Searching among crystals of space group R-3m for a given band gap

Which of 8 crystals of space group R-3m reaches a band gap of 0.454 eV, within 0.060 eV? To answer this, the band gap is calculated with PBE in GPAW, one candidate after another. The crystal structures used in these calculations had previously been relaxed with r2SCAN.

Each candidate's mean atomic mass is available beforehand and is given in the following table.

```
candidate  mean atomic mass (u)
TlBiS2                    119.4
YSeF                       62.3
CsCrS2                     62.3
B                          10.8
ZnPbTe2                   131.9
MgZnTe2                    86.2
Mo2As2O                    71.5
SnCN2                      39.7
```

Among crystals of space group R-3m, a higher mean atomic mass has mostly gone together with a smaller band gap in earlier results, which provides a guide for the search. The search opens with B, for which the band gap comes to 1.506 eV. Since this is too high, a crystal with a higher mean atomic mass is taken next: CsCrS2, with a mean atomic mass of 62.3 u, which gives 0.976 eV. The last two results, joined by a straight line, point to a mean atomic mass of about 113.0 u. The search therefore continues with TlBiS2, whose mean atomic mass of 119.4 u is the closest among those left, and obtains 0.441 eV. With this result, the crystal in question is identified as the one that was sought, after three runs in total.